The aim is to find which of 10 crystals that contain mercury has an elastic constant C12 of 39.69 GPa within 0.80 GPa. Calculations with PET-MAD-S 1.6 in UPET 0.3.1 treat the candidates one after the other. Earlier calculations provide the volume per atom of each candidate, listed in the following table.

| candidate | structure | volume per atom (Å³) |
|---|---|---|
| Mg3ZnHg2Te6 | P3m1 | 33.505 |
| Zn2HgS3 | P3m1 | 21.601 |
| Zn2Hg4Te3S3 | P3m1 | 28.207 |
| La4ZnHgSe8 | I-4 | 32.178 |
| ZnHg3Te3Se | R3m | 32.205 |
| Hg2SeS | P3m1 | 27.952 |
| Cd2HgTeS2 | P3m1 | 28.657 |
| HgSe | zinc blende | 29.814 |
| SrHgCl3 | R3c | 31.542 |
| CuHgPt2 | Heusler | 15.788 |

The choice of candidates follows a trend seen in earlier results for crystals that contain mercury. In these, a larger volume per atom usually comes with a lower elastic constant C12.

We start with Zn2HgS3 and obtain an elastic constant C12 of 50.28 GPa. This is too high, so we turn to a crystal with a larger volume per atom: Hg2SeS, with a volume per atom of 27.952 Å³, gives 43.23 GPa. From a straight line through the two most recent results, the target corresponds to a volume per atom of about 31.141 Å³. The closest remaining crystal is SrHgCl3 (31.542 Å³), with a result of 39.61 GPa. The crystal thus meets the target of 39.69 GPa, and no further candidate is needed.